For TaVSe5 (Pm), the pressure is varied until the density reaches 5.98 g/cm³ within 0.04 g/cm³, with each run calculated by PBEsol in VASP 6.6.1. The choice is limited to 0, 1, 2 and 3 GPa, because runs were possible only at these settings.

We start at 1 GPa, which gives 5.74 g/cm³.
Up to this point the value was too low. It is known that pressure raises the density, so the search moved to 2 GPa and obtained 5.96 g/cm³.
This meets the target within the tolerance, which ended the search.